Our question is this: which thickness of a film with (100) faces brings the mean nearest-neighbour distance of ZnGeN2 (Pna2_1) to 1.8173 Å, to within 0.0030 Å? To find out, we run calculations with PET-OMat-S in UPET 0.3.1. For this question, the runs are limited to 5.4, 8.2, 10.9 and 13.6 Å. Other settings cannot be computed here.

The calculation at 10.9 Å comes first and gives 1.8690 Å. That is too high, and one run alone does not tell us which way to go, so we make a second run at 8.2 Å. It gives 1.8510 Å. Good direction, but not enough. We try 5.4 Å, further on, which gives 1.8160 Å. This falls within the tolerance, so the search is finished.